Locating a crystal with a set formation energy among crystals that contain tantalum

Of 12 crystals that contain tantalum, which reaches a formation energy of -3.570 eV/atom, within 0.050 eV/atom? Calculations with PBE+U in VASP 6.6.1 answer this, one candidate at a time.

For all candidates the mean atomic mass is known and listed below.

| candidate | mean atomic mass (u) |
|---|---|
| Ba2GdTaO6 (I4/m) | 71 |
| TaVBi3O9 (P2_1) | 72 |
| Ta2Fe4O9 (P1) | 49 |
| Sr3Ta2NiO9 (P-3m1) | 55 |
| Eu2HoTaO6 (P2_1/c) | 75 |
| K2Ta4Ni2O13 (C2/m) | 54 |
| TaCrCuO4 (P4_122) | 51 |
| TaMn2RuO8 (Imm2) | 43 |
| TaNbMn2O7 (Cmc2_1) | 45 |
| BaTa2V2O11 (R-3m) | 49 |
| Ba3Ta2VO9 (P-3m1) | 65 |
| Rb2TaVO6 (C2/m) | 50 |

The choice is guided by earlier results for crystals that contain tantalum: a higher mean atomic mass usually comes with a lower formation energy. First candidate: TaCrCuO4. Its formation energy comes out as -2.262 eV/atom. Too high. Next is a crystal with a higher mean atomic mass: TaVBi3O9, at 72 u. It gives -2.298 eV/atom. The value lies above the target, so Eu2HoTaO6 is chosen for its higher mean atomic mass, 75 u. It yields -3.596 eV/atom. The result is within the tolerance. This crystal is the one sought, found after three runs.